### Dependence of the strain normal to the plane of Bi2Te3 (R-3m) on biaxial strain in the (0001) plane

The biaxial strain in the (0001) plane required for Bi2Te3 (R-3m) to have a strain normal to the plane of 1.50 %, within a tolerance of 0.20 %, is found through a series of PBE+D3(BJ) calculations in VASP. Runs can be carried out at -1.5, -0.75, +0.75 and +1.5 %, and at no other setting.

The opening run is made at +0.75 % and gives -0.83 %.

It is known that a crystal that is stretched in a plane usually gets thinner across it. As the result so far is too low, the search moves to -1.5 %, where the value is 1.63 %.

The target of 1.50 % is thereby met within the tolerance, and the search ends after two runs.

The runs, interpolated, indicate that 1.50 % is met exactly at about -1.381 %.